For CuRh (Pmma), we search for the strain along [010] under uniaxial stress that brings the density to 10.440 g/cm³, within 0.008 g/cm³. Each run uses MACE-MPA-0 in MACE. Only the settings -2.4, -1.2, 0, +1.2 and +2.4 % are available for a run, and the search stays within them.

At 0 %, the first calculation yields 10.464 g/cm³.

The current result is too high. Since stretching a crystal usually lowers its density, the next run moves to +1.2 %, which gives 10.426 g/cm³.

Since 10.440 g/cm³ falls between the results of the adjacent settings 0 % and +1.2 %, and both lie outside the tolerance, no setting succeeds. The nearest is +1.2 % with 10.426 g/cm³. A linear estimate puts the target at roughly +0.8 %.